Here the task is to find, among 10 crystals of space group Pm-3m that contain nitrogen, a crystal with a density of 9.840 g/cm³, within 0.300 g/cm³. The density is calculated in UPET with PET-OMAD-S, candidate by candidate. Below, each candidate is listed with its mean atomic mass, which is already known.

| candidate | mean atomic mass (u) |
|---|---|
| Ti3InN | 54.5 |
| NbIn3N4 | 61.7 |
| HfNb3N4 | 64.2 |
| TiNb3N4 | 47.8 |
| Al4P3N | 26.9 |
| Ti3GaN4 | 33.7 |
| ZrNb3N4 | 53.2 |
| Mg3NF3 | 20.6 |
| HfNb3CN3 | 63.9 |
| Lu3InN | 130.7 |

The choice of candidates rests on earlier results for crystals of space group Pm-3m that contain nitrogen: in these, a higher mean atomic mass usually comes with a higher density. First, Mg3NF3 is calculated. Its density comes out as 3.185 g/cm³. Too low a result calls for a higher mean atomic mass. The choice falls on HfNb3N4, whose mean atomic mass is 64.2 u, and it gives 9.965 g/cm³. This crystal is therefore the one sought, and the search ends.